Calculations with PET-OMAD-S in UPET were used to find the biaxial strain in the (001) plane that brought the volume per atom of Hf2CdAg (P4mm) to 20.168 Å³, within 0.030 Å³. Only the settings -1.5, 0, +1.5 and +3 % were available for runs.

Started at 0 %. Result: 19.858 Å³.

The value so far was too low. Since stretching a crystal usually gives it more volume, the next run used +3 %, on the side this pointed to, and gave 20.160 Å³.

The search ended here, since the result was inside the tolerance. Total: two runs.